Which of 16 crystals of space group Cm has a density of 5.82 g/cm³, within 0.08 g/cm³? The density is calculated with PBE in VASP 6.6.1, one candidate at a time.

For each candidate, the mean atomic mass is already available:

| candidate | mean atomic mass (u) |
|---|---|
| B6SbN5 | 21 |
| Ga4In2As3N3 | 65 |
| BeCd3O4 | 51 |
| Sc3GaO6 | 30 |
| MnZnCd2S4 | 59 |
| Zn2CdO3 | 49 |
| Si3GeC4 | 26 |
| AlGaInBSb4 | 89 |
| Si4Ge4SnC3 | 46 |
| Cd6Te4SeS | 108 |
| TiCrCN | 31 |
| InB7As3P5 | 36 |
| AlIn4AsP4 | 69 |
| Si2GeSnC2 | 45 |
| MgMnGe2N4 | 35 |
| B5SbP6 | 30 |

The search relies on a trend seen in earlier results for crystals of space group Cm. Those with a higher mean atomic mass mostly have a higher density. BeCd3O4 is calculated first. The result is 6.06 g/cm³. Too high. The search moves to a lower mean atomic mass and takes Si2GeSnC2 (45 u). Its result is 4.86 g/cm³. The last two results, on a straight line, point to a mean atomic mass of about 50 u. Among those left, Zn2CdO3 is closest with 49 u. Its result is 5.84 g/cm³. This crystal is the one that was looked for, and the search ends after three runs.